Which biaxial strain in the (010) plane gives SnPb5Se6 (P2/m) a density of 7.519 g/cm³? A result within 0.010 g/cm³ counts as a hit. Runs are made with PET-OMat-S in UPET 0.3.1. The runs are limited to -0.8, 0, +0.8 and +1.6 %.

The first run is at 0 %. It gives 7.596 g/cm³. The last result was too high. The next step follows from the fact that stretching a crystal usually lowers its density. We therefore try +1.6 %. The run gives 7.449 g/cm³. By a straight line through the last two points, the target lies at about +0.84 %. We run at +0.8 %, the nearest setting. This gives 7.521 g/cm³. This value is close enough to the target. No further runs are needed.

The next table collects the runs described so far. They are listed in the order they were made.

```
strain (%)  density (g/cm³)
0                     7.596
1.6                   7.449
0.8                   7.521
```